The aim is to identify the biaxial strain in the (0001) plane for which YAl2InO6 (R32) exhibits a minimum direct gap of 2.250 eV within 0.020 eV. The calculations employ LDA as implemented in CP2K. The geometries used here were obtained from an earlier relaxation with PBE. The available runs are restricted to settings of -3, -2, -1 and 0 %.

An initial calculation at -2 % yields 2.393 eV. The result exceeds the target. As the direction of the dependence is not yet known, a further run at 0 % is performed, yielding 2.087 eV.

A linear estimate from the last two runs gives about -1.1 %. The nearest setting that can be used is -1 %, yielding 2.239 eV. The value thus meets the target of 2.250 eV within the stated tolerance, and the search ends here after three runs.

All runs described above are collected in the table below, in chronological order.

| strain (%) | minimum direct gap (eV) |
|---|---|
| -2 | 2.393 |
| 0 | 2.087 |
| -1 | 2.239 |